Tuning the ionisation energy of GeBiTe3 (P-31m) by number of layers

The question for this entry: at which number of layers does the ionisation energy of GeBiTe3 (P-31m) reach 5.109 eV, within 0.020 eV? We answer it with r2SCAN+D3(BJ)-ATM calculations in the unnamed code. Calculations can be done at 1, 2, 3 and 4 layers, and at no other setting.

Our first setting is 2 layers. It gives 5.242 eV. Above target. To learn which way the value moves, we run at 4 layers as well and obtain 5.119 eV. This is within the tolerance, and the search is complete after two runs.